The pressure that gives ZnS (zinc blende) a chosen minimum direct gap

This search looks for the pressure that brings the minimum direct gap of ZnS (zinc blende) to 2.200 eV. A deviation of up to 0.010 eV is accepted. All runs use WC in Elk. All calculations start from structures that PBEsol had already relaxed. The set of possible settings was limited to 0, 1.5, 3, 4.5 and 6 GPa.

At 6 GPa, the calculation yields 2.335 eV.

Since the first setting lies at one end of the range, a result that is too high leaves only one side open. The search moves to 3 GPa. This run gives 2.199 eV.

The result falls within the tolerance. In total, the search took two runs.